## Screening crystals of space group R3m for a target band gap

The goal is a band gap of 6.25 eV, within 0.20 eV, among 15 crystals of space group R3m. The candidates are calculated one by one with HSE06+D3 in VASP.

We start from the mean nearest-neighbour distance of each candidate, which earlier calculations provide, as shown in the following table.

| candidate | mean nearest-neighbour distance (Å) |
|---|---|
| AuCN | 1.41 |
| MoS2 | 2.38 |
| InBiS3 | 2.65 |
| MoSe2 | 2.51 |
| Sb2TeSe2 | 2.89 |
| CSO | 1.29 |
| MoH3F3 | 1.77 |
| Bi2Te3 | 3.08 |
| InSe | 2.64 |
| Mo4Se7S | 2.46 |
| GaSe | 2.45 |
| InBiSe3 | 2.78 |
| WS2 | 2.39 |
| InBi3S6 | 2.71 |
| InBiTe3 | 2.99 |

Since earlier results for crystals of space group R3m show that those with a larger mean nearest-neighbour distance mostly have a smaller band gap, we let the mean nearest-neighbour distance guide which candidate comes next.

The first candidate is Mo4Se7S, and its band gap comes out as 1.48 eV. Below target. The next choice is CSO, with a smaller mean nearest-neighbour distance of 1.29 Å. Its result is 6.19 eV. That matches the target of 6.25 eV closely enough, and this crystal is the one the search was after.